Let us find the pressure at which Ti2Al5Ni (P2) reaches a lattice parameter b of 5.44 Å, to within 0.01 Å. We try settings one at a time, calculating each with MACE 0.3.16 at the MACE-MPA-0 level. The available settings are limited to 0, 4, 8 and 16 GPa.

We start at 0 GPa. The result is 5.52 Å. With the result too high, we use a piece of physics: pressure usually shortens the lattice parameters. That puts the next setting at 4 GPa, and the calculation gives 5.47 Å. A linear estimate from the last two runs puts the target at roughly 6.4 GPa. The nearest setting we can use is 8 GPa, which gives 5.44 Å. This is within the tolerance, so the search ends here.